# Selecting among crystals that contain aluminium by band gap

The question is which of 14 crystals that contain aluminium has a band gap of 6.6 eV, within 0.2 eV. The band gap is calculated with SCAN in VASP 6.6.1, for one candidate at a time. The structures used here come from an earlier relaxation with PBE.

The mean atomic mass is already known for all candidates. It is given in the table below.

```
candidate	structure	mean atomic mass (u)
Al4Sb2AsP	R3m	57.17
ScAl2InN4	Pmm2	33.72
YSc2AlN4	C2/m	32.73
Al4NiRhRu2	R-3m	58.96
ScAlN2O8	C2	19.00
AlCu2Ru	P4/mmm	63.79
Al2O3	R-3c	20.39
La3Al2FeO9	P4/mmm	44.70
YAl3P4	Cm	36.72
Al5CoNi3Ru	Amm2	47.10
ScAlGaInO6	Cm	35.25
LaYAl2O6	R32	37.78
AlGa6Sb7	Cm	92.69
MnAl2W	P4/mmm	73.19
```

The choice is guided by earlier results. For crystals that contain aluminium, those with a higher mean atomic mass mostly show a smaller band gap. First, LaYAl2O6 is calculated. The result is 5.1 eV. This lies below the target. A crystal with a lower mean atomic mass is tried next: Al2O3, at 20.39 u. The result is 6.6 eV. This crystal fits. Two runs were made in all.